This search looks for a density of 5.64 g/cm³, within 0.10 g/cm³, among 9 crystals that contain oxygen, calculating one candidate at a time with PET-OMAD-S+D3(BJ) in UPET 0.3.1. Each candidate's mean atomic mass is known in advance and listed below.

```
candidate,mean atomic mass (u)
SrTiO3 (P4/mbm),37
HfSn3O8 (Pmmm),55
CO2 (P4_12_12),15
Ag2SO4 (Fddd),45
TiO2 (Fd-3m),27
Al3GaO6 (Cm),25
MgWO4 (P2/c),45
Mg4H2O5 (P-3m1),16
Mg2Sn3O8 (C2/m),41
```

Earlier results for crystals that contain oxygen show that a higher mean atomic mass mostly goes with a higher density. This guides the choice.

1. For HfSn3O8, the first candidate, the density comes out as 8.56 g/cm³.
2. Above the target. Next is SrTiO3, whose mean atomic mass is lower at 37 u, giving 5.28 g/cm³.
3. By a linear estimate from the last two results, the target lies near a mean atomic mass of 39 u. The closest candidate left is Mg2Sn3O8 (41 u), which yields 5.56 g/cm³.

Mg2Sn3O8 meets the target with 5.56 g/cm³, after three runs.